Reaching a target lattice parameter a in Li2HfPbSe4 (Pmm2) by adjusting the pressure

We want to find the pressure at which Li2HfPbSe4 (Pmm2) has a lattice parameter a of 3.85 Å, give or take 0.01 Å. To find it, we run LDA calculations in SIESTA. The available settings are limited to 0, 1, 2 and 3 GPa.

We start at 0 GPa and get 3.87 Å. Our current value is too high, and pressure usually shortens the lattice parameters. The search therefore moves to 2 GPa, which gives 3.83 Å.

Drawing a straight line through the last two results, we expect the target near 1.0 GPa. We take the closest available setting, 1 GPa, and get 3.85 Å. The result falls within the tolerance, so the search is finished after three runs.